This search looks for a crystal among 9 crystals with the zinc-blende structure whose Debye temperature comes to 182 K, to within 20 K. Each is calculated in turn with r2SCAN in the unnamed plane-wave code. The table lists the known mean atomic mass of each candidate.

| candidate | mean atomic mass (u) |
|---|---|
| GaAs | 72 |
| GaN | 42 |
| CdO | 64 |
| InN | 64 |
| TiC | 30 |
| AlN | 20 |
| CdTe | 120 |
| NbC | 52 |
| AlP | 29 |

Earlier results for crystals with the zinc-blende structure show that a higher mean atomic mass mostly comes with a lower Debye temperature. This guides the choice of candidate. First candidate: InN. Debye temperature: 377 K. Result too high. Next candidate GaAs, mean atomic mass 72 u, higher than before. Result 350 K. The result is above target, so CdTe, with a higher mean atomic mass of 120 u, is next. It gives 161 K. After three runs, the search stops here. The trend in the results and the search rule place the wanted mean atomic mass between 72 u and 120 u, and no untried crystal has a value there. The nearest was CdTe's, at 161 K.